The aim of this part is to find the strain along [100] under uniaxial stress at which the volume per atom of Fe3CoSe2S2 (Pm) reaches 12.998 Å³, to within 0.009 Å³, using PBEsol calculations in VASP. Only the settings -3, -2, -1 and 0 % were available for the runs.

I started with a run at 0 %, which gives 13.050 Å³. Physics gives a clear hint here: stretching a crystal usually gives it more volume. With the value too high, the next setting to try was -2 %, and it produced 12.933 Å³. A linear estimate from the last two runs puts the target near -0.9 %, so I chose the nearest available setting, -1 %, where the result is 12.992 Å³. Since this result lies within the tolerance, the search was complete after three runs.